### Finding the biaxial strain in the (0001) plane at which MgZnSeS (P3m1) reaches a given volume per atom

To find the biaxial strain in the (0001) plane that gives MgZnSeS (P3m1) a volume per atom of 24.3 Å³ within 0.1 Å³, I ran PBE calculations in GPAW 26.7.0. We can only run the calculations at -1.5, 0, +1.5 and +3 %.

Run one, at 0 %: 23.4 Å³. The value so far is too low. Since stretching a crystal usually gives it more volume, the next run was +1.5 %, which gave 23.8 Å³.

A linear estimate through the last two runs gives about +3.4 %. +3 % is the nearest setting there, with 24.3 Å³. The target is met at +3 %, with 24.3 Å³, after three runs in total.